The aim is to find the biaxial strain in the (0001) plane giving WC (WC type) a density of 16.96 g/cm³, accurate to 0.06 g/cm³. Each run is a PBEsol calculation in VASP. We can run calculations at -4.5, -3, -1.5 and 0 % and at no other settings.

A first calculation at 0 % yields 15.76 g/cm³. The value so far is too low. Since stretching a crystal usually lowers its density, the next run moves to -1.5 %, which gives 16.15 g/cm³. A linear estimate from the last two runs gives about -4.6 %. The nearest setting we can use is -4.5 %, and it yields 16.95 g/cm³. The result lies within the tolerance, which ends the search after three runs.